Which of 12 crystals of four elements has a mean nearest-neighbour distance of 1.9767 Å, within 0.0300 Å? To answer this, we calculate the mean nearest-neighbour distance with PBEsol in VASP, one candidate at a time. For each candidate we already know the mean atomic mass, as the following table shows.

\begin{tabular}{lr}
\hline
candidate & mean atomic mass (u) \\
\hline
CrInAsO6 (P312) & 37.5 \\
TaNbCN (P31m) & 75.0 \\
GaIn3SbAs3 (Pmm2) & 95.1 \\
Mg2SnH2O5 (Imm2) & 24.9 \\
AlGa6InO12 (P1) & 37.6 \\
VPb2BiO6 (Pmm2) & 77.0 \\
LuYAl2O6 (Fm-3m) & 41.4 \\
Ni4Ir4Si5Ge3 (Pm) & 85.1 \\
TaPb2BiO6 (Amm2) & 90.0 \\
TiWPC (R3m) & 68.7 \\
Sr3Si6N2O12 (P-3) & 28.3 \\
Na2CuPbBr6 (Fm-3m) & 79.6 \\
\hline
\end{tabular}

The choice is guided by earlier results for crystals of four elements. In these, a higher mean atomic mass mostly comes with a larger mean nearest-neighbour distance. Our first choice is GaIn3SbAs3, and its mean nearest-neighbour distance turns out to be 2.5831 Å. This is above the target. A lower mean atomic mass should help. LuYAl2O6 has a mean atomic mass of 41.4 u, and its result is 1.9804 Å. This crystal therefore meets the target, and the search stops after two runs.